At which strain along [001] under uniaxial stress does the uniaxial stress of ZnSe (zinc blende) come to 0.709 GPa, within 0.100 GPa? This was determined from PBEsol calculations in VASP. Only a fixed set of settings can be used for the runs, namely -3, -1.5, +1.5 and +3 %.

At -1.5 %, a value of -0.715 GPa is obtained. The value so far is too low. Since more stretching needs more tensile stress, the next run uses +3 %, which gives 1.563 GPa.

A linear estimate from the last two runs puts the target at about +1.3 %. The closest setting available, +1.5 %, was used and gives 0.761 GPa. The target is reached at +1.5 %, where 0.761 GPa is obtained. This took three runs.